To identify a crystal with a band gap of 2.30 eV (tolerance 0.10 eV) among 15 crystals of space group C2, candidates were calculated sequentially with PBEsol in VASP. Values of mean nearest-neighbour distance for each candidate, from earlier calculations, are listed below.

| candidate | mean nearest-neighbour distance (Å) |
|---|---|
| Co3NiCu4 | 2.45 |
| Ga3AsP2O12 | 1.63 |
| SnC3O8 | 1.43 |
| ZrNbSi2Ge2 | 2.63 |
| SiSnS4 | 2.20 |
| ZrSi4GeO12 | 1.65 |
| Zr2Hf3SnO2 | 2.22 |
| Ga3In2N5 | 1.99 |
| LuScTa2O8 | 1.95 |
| ZrHfSi2Ge2 | 2.67 |
| Zn2Sn2Sb3P | 2.51 |
| Ta3NbP4 | 2.51 |
| Ti2TaAl2W3 | 2.56 |
| LiNb2AgN3F3 | 1.94 |
| NaLi4ReO6 | 1.97 |

Among crystals of space group C2, a larger mean nearest-neighbour distance has mostly been found together with a smaller band gap in earlier results. This trend is used to select candidates.

First run: LuScTa2O8, with a band gap of 3.74 eV. The result exceeds the target. The next candidate has a larger mean nearest-neighbour distance: Zr2Hf3SnO2 (2.22 Å), which gives 0.00 eV. A straight line through the last two results puts the target at a mean nearest-neighbour distance of about 2.05 Å. Of the remaining candidates, Ga3In2N5 comes nearest (1.99 Å), and it gives 0.64 eV. Too low. Moving to a smaller mean nearest-neighbour distance, the next run is NaLi4ReO6 (mean nearest-neighbour distance 1.97 Å), with a result of 2.24 eV. This crystal is the one sought, and the search ends.